The aim is to identify the strain along [010] under uniaxial stress for which the transverse strain of SiGeN2O (P2_1) equals 0.21 % to within 0.02 %. This is addressed by calculations with VASP 6.6.1 at the PBE level. Runs are possible at -2, -1, +1 and +2 % only, and no other settings were considered.

A first run at +2 % gives -0.25 %. It is known that a crystal that is stretched in one direction usually shrinks across it. With the value so far too low, -1 % was therefore calculated next, giving 0.09 %. A straight line through the last two results reaches the target at about -2.1 %. The nearest available setting, -2 %, gives 0.22 %. This result meets the target within the tolerance. The search was accordingly concluded, three runs having been made in all.